Search over share of Ti replaced by Hf for a wanted density of Y4Ti3SnO14 (R-3m)

Calculations with TPSS in VASP 6.6.1 were used to find the share of Ti replaced by Hf at which Y4Ti3SnO14 (R-3m) has a density of 5.18 g/cm³, within 0.09 g/cm³. The settings at which runs are possible are limited to 0, 33.3, 66.7 and 100 %.

A value of 6.54 g/cm³ was obtained from the first run, at 66.7 %. Too high a value was obtained, and one run does not show which way to go. A second run at 100 % gave 7.14 g/cm³. The last step went the wrong way, so 0 %, on the other side, was run next. It gave 5.24 g/cm³. The target of 5.18 g/cm³ is met within the tolerance, so no further runs were needed.